This search looks among 8 crystals of space group I4/mmm that contain indium for a shear modulus of 64.4 GPa within 3.0 GPa. Candidates are taken one by one, and each is calculated with r2SCAN in the unnamed plane-wave code.

The table below gives the mean nearest-neighbour distance for each candidate, taken from earlier calculations.

```
candidate	mean nearest-neighbour distance (Å)
YSc2InAs4	2.809
Sc3In2N5	2.249
Y3InN4	2.406
Y2Al5In	3.042
Y2AlIn5	3.218
Lu3InN4	2.346
Sc2InN3	2.230
YSc2InN4	2.310
```

Earlier results for crystals of space group I4/mmm that contain indium show that those with a larger mean nearest-neighbour distance mostly have a lower shear modulus, and we use this to guide the choice.

First, Lu3InN4 is calculated, with a result of 132.6 GPa. This is too high, so we move to a crystal with a larger mean nearest-neighbour distance: Y2Al5In, with 3.042 Å. It gives 66.2 GPa. The result is within the tolerance, so this is the crystal we were looking for.